The task is to find, among 9 crystals that contain antimony, a crystal whose bulk modulus is 63 GPa within 1 GPa. Calculations with PET-OMAD-S+D3(BJ) in UPET treat one candidate after another. Known from earlier work, the mean nearest-neighbour distance of each candidate is shown below.

| candidate | mean nearest-neighbour distance (Å) |
|---|---|
| In6SbAs3P2 (P31m) | 2.57 |
| Al4SbAsP2 (Cm) | 2.40 |
| B5SbAs2P2 (I-4m2) | 2.02 |
| Ga4InSb5 (I-4m2) | 2.64 |
| In6SbAs2P3 (P31m) | 2.56 |
| AlB3Sb3As (R3m) | 2.22 |
| Al2SbAs (P3m1) | 2.50 |
| AlGa3In2Sb2As4 (C2) | 2.51 |
| Ga6SbAsP4 (Cm) | 2.36 |

Among crystals that contain antimony, a larger mean nearest-neighbour distance has mostly gone with a lower bulk modulus in earlier results, and the search uses this.

1. The first candidate is Al4SbAsP2, with a bulk modulus of 73 GPa.
2. Too high. The next candidate should have a larger mean nearest-neighbour distance, so we take Al2SbAs (2.50 Å). Its result is 62 GPa.

That settles the search: this crystal is the one wanted.